## Pressure required for a target electronic permittivity of BaTi2PbO6 (Amm2)

The pressure is sought at which BaTi2PbO6 (Amm2) has an electronic permittivity of 7.30 within 0.03. Each run is a PBEsol calculation in VASP 6.6.1. Runs can be performed at 0, 5, 10 and 20 GPa and at no other setting.

First run: 0 GPa, with 6.77. The first run used an extreme setting and gave a value that is too low, which leaves settings on one side only. The next is 10 GPa, giving 7.31. The result is within the tolerance, so the search stops here, after two runs.